Screening crystals that contain platinum for longitudinal speed of sound

This section identifies which of 10 crystals that contain platinum has a longitudinal speed of sound of 3.840 km/s, within 0.070 km/s. The longitudinal speed of sound is calculated for one candidate at a time with PBE in CP2K.

Values of mean nearest-neighbour distance for the candidates, obtained in earlier calculations, are collected in the table below.

| candidate | structure | mean nearest-neighbour distance (Å) |
|---|---|---|
| AuPt | P4/mmm | 2.843 |
| NiPtRu2 | P4mm | 2.631 |
| Ni3PtSiGe3 | Pm | 2.375 |
| HfPtSi | half-Heusler | 2.637 |
| Rb2PtBr6 | Fm-3m | 2.807 |
| Ti2NbPt | Heusler | 2.757 |
| CdPt3 | Cu3Au type | 2.861 |
| Hf4ZnPt | C2/m | 2.887 |
| CuPtSb | half-Heusler | 2.679 |
| LuPtBi | half-Heusler | 2.902 |

For crystals that contain platinum, previous results show a lower longitudinal speed of sound in most cases where the mean nearest-neighbour distance is larger. This relation directs the search. Ti2NbPt is taken first and gives 5.152 km/s. As the result exceeds the target, the next candidate has a larger mean nearest-neighbour distance. This is LuPtBi, at 2.902 Å, which gives 3.414 km/s. The last two results, taken on a straight line, point to a mean nearest-neighbour distance of about 2.866 Å. The closest remaining crystal, CdPt3 with 2.861 Å, gives 3.894 km/s. CdPt3 meets the target with 3.894 km/s, after three runs.